This search looks for the strain along [100] under uniaxial stress that brings the volume per atom of Si4GeSn3 (Cm) to 25.89 Å³, with a tolerance of 0.03 Å³, using PET-MAD-S 1.6 calculations run in UPET. The available settings for this search are -2, -1, 0, +1 and +2 %, so the answer has to be taken from these alone.

The initial setting is 0 %, and it gives 25.63 Å³. With the value too low, the choice of the next setting follows from the fact that stretching a crystal usually gives it more volume. Accordingly, +1 % is tried next, and it yields 25.76 Å³. From a straight line through the latest two values, the target falls at roughly +2.0 %. Running the nearest setting, +2 %, gives 25.88 Å³. This lies within the tolerance, which completes the search.